Finding the biaxial strain in the (111) plane that gives SiGe7 (P-43m) the wanted volume per atom

At which biaxial strain in the (111) plane does the volume per atom of SiGe7 (P-43m) reach 22.02 Å³, within 0.06 Å³? We answer this with calculations using PBEsol in GPAW. One practical point before we go on: calculations can be done only at -1.6, -0.8, 0, +0.8 and +1.6 %.

We start at 0 % and get 22.57 Å³. The current result is too high. We can use what we know, namely that stretching a crystal usually gives it more volume, to pick −0.8 % as the next setting. It gives 22.28 Å³. With a straight line through the two latest results, we expect the target near −1.52 %. The nearest setting we have is −1.6 %, and there we get 22.00 Å³. That is close enough to the target of 22.02 Å³, so the search stops here after three runs.

Here are all the runs from this walkthrough, shown in the order we ran them.

```
strain (%),volume per atom (Å³)
0,22.57
-0.8,22.28
-1.6,22.00
```